### Adjusting the biaxial strain in the (111) plane to reach a set volume per atom in ZnTe (zinc blende)

Using PET-OMat-S+D3(BJ) in UPET 0.3.1, we determined the biaxial strain in the (111) plane required for the volume per atom of ZnTe (zinc blende) to equal 28.067 Å³ within 0.070 Å³. Runs are available at -1, 0, +1 and +2 % and at no other settings.

The search started at +2 %, where the value obtained was 28.939 Å³. The value obtained so far was too high. Since stretching a crystal usually gives it more volume, the next run used +1 %, which gave 28.557 Å³. From a linear estimate through the last two runs, the target should be reached at roughly -0.3 %. At 0 %, the closest accessible setting, the value was 28.198 Å³. The last step moved in the right direction but not far enough, so the next calculation was made further on, at -1 %. It gave 27.833 Å³. No setting met the tolerance. The target of 28.067 Å³ lies between the results for -1 % and 0 %, which are neighbouring settings, but neither result is close enough. The nearer of the two is 0 %, with 28.198 Å³, and linear interpolation between them places the target at about -0.4 %.